# Selection among crystals with the Heusler structure by density

Among 13 crystals with the Heusler structure we look for a crystal whose density is 10.949 g/cm³ to within 0.300 g/cm³. Each candidate is calculated separately with PET-OMat-S, using UPET. The mean atomic mass of each candidate is known beforehand. The values are:

| candidate | mean atomic mass (u) |
|---|---|
| MgCu2Ge | 56 |
| LiGa2Ir | 85 |
| Ru2ReSi | 104 |
| MnGaRh2 | 83 |
| FeNi2Sb | 74 |
| Ta2HgMo | 165 |
| TiNi2Cu | 57 |
| MnAlCu2 | 52 |
| Zr2TiAl | 64 |
| NiAg2Ru | 94 |
| Co2NiSi | 51 |
| Mn2FeSn | 71 |
| Li2MgTl | 61 |

Earlier results for crystals with the Heusler structure show that those with a higher mean atomic mass mostly have a higher density. This guides the choice of candidates.

For Ru2ReSi, chosen first, the result is 12.409 g/cm³.

The last value is too high. Choosing a lower mean atomic mass leads to LiGa2Ir, with a mean atomic mass of 85 u, which gives 9.893 g/cm³.

Joining the last two results by a straight line gives a mean atomic mass of about 93 u for the target. Among those left, NiAg2Ru is closest, at 94 u, and it gives 10.176 g/cm³.

After three runs, the search stops. The guiding rule, applied to the results so far, calls for a mean atomic mass between 94 u and 104 u, and no candidate that remains untried has a mean atomic mass in that interval. The nearest value was found for NiAg2Ru: 10.176 g/cm³.